Calculations with MACE-MPA-0 in MACE determine at which biaxial strain in the (111) plane the in-plane stress of AlAs (zinc blende) reaches 1.727 GPa within 0.200 GPa. Calculations are available only at -1, -0.5, +0.5 and +1 %.

The calculation at +0.5 % comes first and gives 0.819 GPa.
The value so far is too low. Since more stretching needs more tensile stress, the next setting is +1 %, which gives 1.611 GPa.
This is within tolerance of the target, and the search ends.